The runs below search 12 crystals of space group Imma for one whose volume per atom is 10.205 Å³, allowing 0.300 Å³ either way. Each run covers one candidate and uses PBEsol in VASP.

The following table shows the mean atomic mass of all candidates, known in advance.

```
candidate  mean atomic mass (u)
In2CdO4                   58.01
FeNi                      57.27
AuPd                     151.69
WMo                      139.90
VZnCrO4                   33.19
LaInO3                    60.35
Zr4SiC                    67.50
CsNbWO6                   56.18
Ge4C                      60.51
PbTiO3                    60.61
LaGa2                     92.79
YNiIr                    113.27
```

Earlier results for crystals of space group Imma show that those with a higher mean atomic mass mostly have a larger volume per atom. This guides the choice of candidates.

1. For the first candidate, AuPd, the calculation gives 15.713 Å³.
2. The last result is too high, so a crystal with a lower mean atomic mass is next: LaGa2, whose mean atomic mass is 92.79 u. It gives 22.045 Å³.
3. LaGa2 did not follow the rule of thumb: its result lies further from the target. The mean atomic mass is therefore not all that matters. The search goes on. To bring the result down, the search picks a crystal with a lower mean atomic mass: VZnCrO4 (33.19 u). It gives 10.189 Å³.

With 10.189 Å³, VZnCrO4 reaches the target of 10.205 Å³ after three runs.